The goal is a Young's modulus of 52 GPa, within 2 GPa. There are 8 crystals of three elements to choose from, and each is calculated with Stillinger-Weber in LAMMPS 22 Jul 2025 only when needed. From earlier calculations, the volume per atom is already known for each candidate:

<table>
<tr><th>candidate</th><th>structure</th><th>volume per atom (Å³)</th></tr>
<tr><td>Cd4Se3S</td><td>P-43m</td><td>27.0</td></tr>
<tr><td>Hg5Se2S3</td><td>Cm</td><td>26.3</td></tr>
<tr><td>Cd3SeS2</td><td>I-4m2</td><td>25.8</td></tr>
<tr><td>Hg4Te3Se</td><td>Cm</td><td>32.2</td></tr>
<tr><td>Zn3Te2Se</td><td>Cmc2_1</td><td>26.5</td></tr>
<tr><td>Zn6Te5S</td><td>P-4m2</td><td>26.8</td></tr>
<tr><td>Hg7Te5S2</td><td>Cm</td><td>31.0</td></tr>
<tr><td>Hg4Te3Se</td><td>Pmm2</td><td>32.2</td></tr>
</table>

The choice is guided by earlier results for crystals of three elements, where a lower Young's modulus is mostly found together with a larger volume per atom.

The first candidate is Cd4Se3S, with a Young's modulus of 84 GPa. Too high. A larger volume per atom is needed, so Hg4Te3Se (Cm) (32.2 Å³) is next, giving 41 GPa. From a linear estimate based on the last two results, the target lies near a volume per atom of 30.9 Å³. We take Hg7Te5S2 (31.0 Å³) and get 43 GPa. The search ends here with no crystal found. The results and the guiding rule indicate that reaching the target of 52 GPa would need a volume per atom between 27.0 Å³ and 31.0 Å³. None of the remaining candidates has a volume per atom in that interval. Closest was Hg7Te5S2, at 43 GPa.